The target is a mean nearest-neighbour distance of 1.930 Å, within 0.030 Å, among 11 crystals of space group I-42m. The mean nearest-neighbour distance is obtained for one candidate at a time from PET-MAD-S 1.6 calculations in UPET.

The known mean atomic masses of the candidates are listed in the table below.

```
candidate   mean atomic mass (u)
Zn2AlAgS4                  49.23
VCu3O4                     38.20
ZrHf2SnS8                  68.62
LuYGa2O6                   49.93
Zr3SnO8                    43.36
ZrHf2SnSe8                 99.89
Ca2InAgSe4                 77.34
Na3VO4                     22.99
AlGaIn2N4                  47.80
Ga3InN4                    47.50
Cu2ZnSnS4                  54.93
```

The choice is guided by earlier results for crystals of space group I-42m, in which those with a higher mean atomic mass mostly also have a larger mean nearest-neighbour distance. The first crystal calculated is Ca2InAgSe4, with the result 2.676 Å. The result lies above the target. Moving to a lower mean atomic mass, the next candidate is Na3VO4, at 22.99 u, and it gives 1.933 Å. This crystal is the one looked for, and no further candidates need to be examined.